**Which share of Ga replaced by Al gives GaIn2P3 (Cm) the band gap we want?**

At which share of Ga replaced by Al does the band gap of GaIn2P3 (Cm) reach 2.08 eV, within 0.03 eV? I answer this with HSE06@PBE calculations in GPAW. Before these calculations, I relaxed the crystal structures with a different method, PBEsol. You can choose among 0, 25, 50, 75 and 100 %, since these are the settings at which runs can be done.

The first calculation is at 25 %. It gives 1.68 eV. I am below the target and do not yet know in which direction to go. At 0 % I get 1.58 eV. The last step went the wrong way, so I try 75 %, on the other side. This gives 1.92 eV. That step was in the right direction, though too small. At 100 %, further along, I get 2.09 eV. This meets the target of 2.08 eV within the tolerance, and the search stops.